The aim is to find, among 13 crystals that contain ruthenium, one with an elastic constant C11 of 218.77 GPa, within 7.00 GPa. Candidates are calculated one after the other with SevenNet-l3i5 in SevenNet 0.13.0.

Known values of the volume per atom, from previous calculations, for all candidates:

| candidate | structure | volume per atom (Å³) |
|---|---|---|
| NaLaRu2O6 | P4/mmm | 12.429 |
| TiAgRu2 | Heusler | 15.389 |
| Al6CoRu3 | P3m1 | 15.148 |
| AgRu3Si2 | P6/mmm | 15.856 |
| PdRu2Si3 | P4mm | 13.810 |
| Ru2P | P-62m | 13.471 |
| VRuSi | half-Heusler | 15.327 |
| BaRu2SnO6 | P4/mmm | 12.887 |
| Fe2RuPb | Heusler | 15.383 |
| Co2NiRu3 | P4/mmm | 12.074 |
| Al4CuRu | I422 | 15.589 |
| Zr2RuN3 | P-3m1 | 11.917 |
| SrRuS3 | cubic perovskite | 21.688 |

For crystals that contain ruthenium, earlier results link a larger volume per atom to a lower elastic constant C11 in most cases. Candidates are chosen with this in mind.

1. First, Ru2P is calculated. Result: 306.98 GPa.
2. Above target, so the next candidate is AgRu3Si2, with a larger volume per atom of 15.856 Å³. It gives 224.17 GPa.

This crystal is the one sought, and the search stops after two runs.